### Which biaxial strain in the (001) plane brings TaNb2VO10 (P-4) to the wanted minimum direct gap?

We look for the biaxial strain in the (001) plane at which the minimum direct gap of TaNb2VO10 (P-4) reaches 2.356 eV, within 0.010 eV, and answer this with PBEsol calculations in VASP 6.6.1. At present the workflow accepts just the settings -3.6, -2.4, -1.2 and 0 %.

At −1.2 %, the first calculation yields 2.195 eV. We are below the target, but one result cannot show the direction. A second run at 0 % gives 2.102 eV.

Drawing a straight line through the last two results, we expect the target at about −3.3 %. The closest setting we can use is −3.6 %, which gives 2.361 eV. This is within the tolerance, so the search ends.